The task is to find which of 13 crystals of space group Cmmm has a formation energy of -2.34 eV/atom, within 0.10 eV/atom. The formation energy is computed with PBEsol in CP2K, one candidate at a time. We already have the mean atomic mass for all candidates, as listed here.

| candidate | mean atomic mass (u) |
|---|---|
| Al3CoRu2 | 57.0 |
| TiCO4 | 20.6 |
| NbAsSe4 | 80.6 |
| Mn2Ni5Pt | 74.8 |
| Ni2PtRu3 | 102.6 |
| Hf2AlB2 | 81.1 |
| ScTaO4 | 48.3 |
| V3WO8 | 38.7 |
| NbPSe4 | 73.3 |
| Ge3SnTe4 | 105.9 |
| TiTaAl6 | 48.8 |
| NbSbSe4 | 88.4 |
| NiCu3 | 62.3 |

In earlier results for crystals of space group Cmmm, candidates with a higher mean atomic mass mostly showed a higher formation energy. That trend guides the selection here. The calculation for NbPSe4, our first candidate, returns -0.18 eV/atom. That is above the target, so the next candidate should have a lower mean atomic mass: V3WO8, whose mean atomic mass is 38.7 u. It gives -2.38 eV/atom. Done after two runs: V3WO8 comes out at -2.38 eV/atom, within tolerance.